## Which of the crystals of three elements has the wanted effective electron mass

The goal is an effective electron mass of 0.532 mₑ, with a tolerance of 0.020 mₑ, among 14 crystals of three elements. We work through them one by one with GLLB-SC calculations in GPAW 26.7.0. Before these calculations, the crystal structures had already been relaxed with PBEsol. From earlier calculations, we already know the band gap of each candidate:

| candidate | band gap (eV) |
|---|---|
| YTaO4 (P2_1) | 5.498 |
| Ga3P2N (Cc) | 1.973 |
| CdZnS2 (P-4m2) | 2.809 |
| B6PN5 (R3) | 5.507 |
| BiSbS3 (C2) | 1.685 |
| GaBO3 (R-3c) | 6.746 |
| Si5PbC6 (P3m1) | 0.722 |
| Al3InN4 (Pm) | 3.617 |
| MgCdTe2 (P3m1) | 2.409 |
| BaHgF4 (R-3m) | 5.014 |
| RbBiS2 (R-3m) | 2.731 |
| Zr3SnC4 (P-43m) | 1.210 |
| RbAlO2 (Fd-3m) | 7.220 |
| Mg3CdF8 (C2/m) | 9.343 |

The choice is guided by earlier results for crystals of three elements, in which a larger band gap mostly came with a larger effective electron mass. Let's begin with Ga3P2N. Its effective electron mass is 0.151 mₑ. We're under the target, so the next candidate should have a larger band gap. Al3InN4 has 3.617 eV, and it comes out at 0.278 mₑ. Using a straight line through the two latest results, we'd want a band gap of about 6.905 eV. Among those left, GaBO3 is nearest at 6.746 eV, and its result is 0.525 mₑ. Since the result is within the tolerance of the target value, this is the crystal we wanted.